Objective: the biaxial strain in the (001) plane at which GaIn3AsP3 (Pmm2) has a density of 4.777 g/cm³, to within 0.010 g/cm³. Method: PET-OMat-S+D3(BJ) as implemented in UPET. Calculations are available only at the following settings: -2.4, -1.2, 0, +1.2 and +2.4 %.

At -2.4 %, the initial calculation yields 4.992 g/cm³.

The result so far is too high. Given that stretching a crystal usually lowers its density, 0 % is chosen next and yields 4.877 g/cm³.

A straight line through the last two runs reaches the target at about +2.1 %. The nearest available setting, +2.4 %, gives 4.778 g/cm³.

This lies within the tolerance, and the search ends.